Selecting from point defects in crystals that contain oxygen by change in volume per atom

Search over 8 point defects in crystals that contain oxygen for a change in volume per atom of 2.82 %, within 0.10 %. One r2SCAN calculation per candidate, run in the unnamed code. Known distances to the site's neighbours of the candidates, from earlier calculations:

\begin{tabular}{lrrr}
\hline
candidate & crystal structure & defect & mean distance to neighbours (Å) \\
\hline
ThHf2O6 & P-31m & 16.7\% N & 2.258 \\
MnAlO3 & P-1 & Zn-doped, cell of 30 atoms & 2.063 \\
Bi2SeO2 & I4/mmm & As-doped, cell of 45 atoms & 1.951 \\
MgO2 & Pa-3 & Ca-doped, cell of 48 atoms & 2.279 \\
InGaZnO4 & R3m & Se-doped, cell of 28 atoms & 2.235 \\
KNaLi6Pb2O8 & P1 & Ag-doped, cell of 36 atoms & 2.283 \\
ZnAl2O4 & spinel & 12.5\% Se & 2.149 \\
TiV3O8 & Cmmm & P-doped, cell of 24 atoms & 2.340 \\
\hline
\end{tabular}

In earlier results for point defects in crystals that contain oxygen, distance to the site's neighbours and change in volume per atom mostly rise together: a larger distance to the site's neighbours goes with a larger change in volume per atom. The next candidate is chosen on that basis.

ThHf2O6 with 16.7% N is calculated first and gives 2.16 %. The result is too low. Moving to a larger distance to the site's neighbours, Ca-doped MgO2 at 2.279 Å gives 2.26 %. Below target. Next is Ag-doped KNaLi6Pb2O8, with a larger distance to the site's neighbours of 2.283 Å: 2.80 %. This crystal matches the target within the tolerance, which ends the search after three runs.